Calculations with PBE in GPAW are used to find which of 10 crystals that contain barium has a formation energy of -1.836 eV/atom to within 0.090 eV/atom, treating one candidate at a time. Values of the mean nearest-neighbour distance from earlier calculations are available for all candidates and are collected below.

```
candidate         structure  mean nearest-neighbour distance (Å)
BaCaHf2O6             Fm-3m                               2.2572
BaPtAs                P2_13                               2.7592
BaMgGa4                Pmmm                               2.7667
BaBiO3     cubic perovskite                               2.3890
Ba2WTeO8                I-4                               1.9777
Ba2Ge                  Pnma                               3.3638
BaTi2PbO6              Imm2                               2.0217
BaLi2Se2             I4/mmm                               2.7645
BaPd2P2              P4/mmm                               2.6500
Ba3Te2Se              P-6m2                               3.4608
```

In earlier results for crystals that contain barium, the formation energies and mean nearest-neighbour distances mostly rise together: a larger mean nearest-neighbour distance goes with a higher formation energy. The search draws on this. The first calculation concerns BaCaHf2O6. Its formation energy comes out at -3.234 eV/atom. Because the result lies below the target, the choice falls on a crystal with a larger mean nearest-neighbour distance, namely BaMgGa4 (2.7667 Å). The calculated value is -0.218 eV/atom. On a linear estimate from the last two results, the target corresponds to a mean nearest-neighbour distance of about 2.4934 Å. The nearest remaining candidate is BaBiO3, with 2.3890 Å. It gives -1.778 eV/atom. The calculation for BaBiO3 gives -1.778 eV/atom, which meets the target of -1.836 eV/atom. In total, three runs were required.